Finding the strain along [001] under uniaxial stress that gives SiGeSn2 (Pm) a specified density

For SiGeSn2 (Pm), the strain along [001] under uniaxial stress is sought at which the density equals 4.949 g/cm³ within a tolerance of 0.005 g/cm³. The calculations are done with PBE in GPAW. Calculations can be carried out only at the following settings: -3, -2, -1 and 0 %.

A first run is made at 0 %. It gives 4.887 g/cm³. The result so far is too low, and since stretching a crystal usually lowers its density, the setting −1 % is the appropriate next step. It gives 4.917 g/cm³. The straight line through the two most recent results meets the target at roughly −2.1 %. At −2 %, the nearest setting available, the result is 4.948 g/cm³. This result is acceptable within the tolerance, which ends the search.

The runs described above are listed in the table below, in the order in which they were carried out.

\begin{tabular}{lr}
\hline
strain (\%) & density (g/cm³) \\
\hline
0 & 4.887 \\
-1 & 4.917 \\
-2 & 4.948 \\
\hline
\end{tabular}